There are 9 crystals that contain arsenic to choose from. The aim is an effective electron mass of 0.29 mₑ, within 0.06 mₑ. Candidates are calculated one after the other with PBEsol in SIESTA. Earlier calculations give the minimum direct gap for every candidate. The following table lists them.

```
candidate            minimum direct gap (eV)
NbAsO4 (Cmmm)                            0.7
Al3CuAs2Te2 (P-4m2)                      0.8
AlGa2As2P (I-4m2)                        1.4
Sc2AsN (Cm)                              1.1
KZnAs (P-6m2)                            0.6
Ta2SbAsO8 (P1)                           2.5
AlGa2As3 (P-4m2)                         0.9
K4ZnAs2 (R-3m)                           0.9
Ga2In3As2P3 (Imm2)                       0.4
```

For crystals that contain arsenic, earlier results indicate that the minimum direct gap and the effective electron mass tend to rise together. This informs which candidate to try. The first candidate is KZnAs. Its effective electron mass comes out as 0.06 mₑ. Too low. We move to a larger minimum direct gap and select Al3CuAs2Te2, with 0.8 eV. There the value is 0.38 mₑ. A linear estimate from the last two results points to a minimum direct gap near 0.7 eV. The closest candidate left is NbAsO4, with 0.7 eV. Its value is 0.27 mₑ. The search is complete after three runs. This is the crystal sought.